At what biaxial strain in the (001) plane does the density of states near the Fermi level of SrNb2C2 (P2/m) reach 0.648 states/eV per atom, to within 0.004 states/eV per atom? This is answered with a series of PBEsol calculations in VASP. Only the settings -3, -2, -1 and 0 % are available for runs in this workflow.

The search begins with a run at 0 %. The result is 0.579 states/eV per atom. With the first run at the limit of the range giving too low a value, the remaining settings all lie on one side of it. Of these, -2 % is taken next. The result is 0.650 states/eV per atom. The result is close enough to 0.648 states/eV per atom, and the search stops here after two runs. An interpolation between the runs puts the exact target of 0.648 states/eV per atom at roughly -1.94 %.